# Screening of crystals that contain gallium for a target formation energy

Among 9 crystals that contain gallium, a crystal with a formation energy of -2.925 eV/atom, within 0.100 eV/atom, is sought. Candidates are calculated one after the other with LDA in VASP 6.6.1. Known values of the mean atomic mass are available for every candidate, as listed here.

| candidate | mean atomic mass (u) |
|---|---|
| GaGeSbS4 (I-4m2) | 56 |
| RbGaCuN2 (P-4m2) | 49 |
| Ga2TeSe (P-6m2) | 87 |
| La2GaBO6 (Fm-3m) | 45 |
| AlGaO3 (R-3) | 29 |
| AlGa2InP4 (Cm) | 51 |
| AlGa4In3Sb8 (R3m) | 102 |
| GaBiN2 (P3m1) | 77 |
| Al2Ga2In4Sb5As3 (Pm) | 93 |

For crystals that contain gallium, it is known from earlier results that a higher mean atomic mass mostly goes with a higher formation energy. Candidates are chosen with this in mind. A first calculation was made for GaGeSbS4, giving -0.343 eV/atom. That is too high, so the next candidate should have a lower mean atomic mass: AlGaO3, with a mean atomic mass of 29 u. It gives -2.866 eV/atom. Since this crystal meets the target, it is taken as the result of the search, which required two runs.